The task: find the strain along [110] under uniaxial stress at which the transverse strain of GaInSb2 (P-4m2) comes to −0.30 %, within 0.07 %. The runs use PET-OMat-S in UPET 0.3.1. The choice of settings is fixed. Calculations can be done at -2, -1, +1 and +2 %, and at no other values.

Run one is at −2 %. It yields 0.68 %. Here the result is too high. It is known that a crystal that is stretched in one direction usually shrinks across it. Following this, we try −1 %. It yields 0.33 %. The linear estimate from the last two runs is +0.8 %. Nearest to that is +1 %, which gives −0.34 %. That is close enough to −0.30 %. The search stops after three runs.